Calculations with PBE in GPAW, one candidate at a time, are used to find which of 9 crystals of space group I-4m2 that contain nitrogen has an effective electron mass of 0.32 mₑ, allowing 0.01 mₑ. Previous calculations supply the starting point here, namely the band gap of each candidate:

```
candidate  band gap (eV)
YSc2InN4             0.8
AlB2N3               3.2
Ga2InN3              0.5
CaMgNCl              1.3
Y2ScInN4             0.9
CaMgNF               0.8
CaMgHN               1.4
AlIn2N3              0.4
AlGa2N3              2.1
```

Earlier results for crystals of space group I-4m2 that contain nitrogen offer a useful guide: among them, a larger band gap mostly goes with a larger effective electron mass. That pattern shapes the choice of which candidate to try.

The first candidate is CaMgHN, and its effective electron mass comes out at 0.42 mₑ. Being too high, the result points towards a smaller band gap, so YSc2InN4 is tried next. Its band gap is 0.8 eV, and it yields 0.32 mₑ. YSc2InN4 delivers 0.32 mₑ, within range of 0.32 mₑ, which brings the search to an end.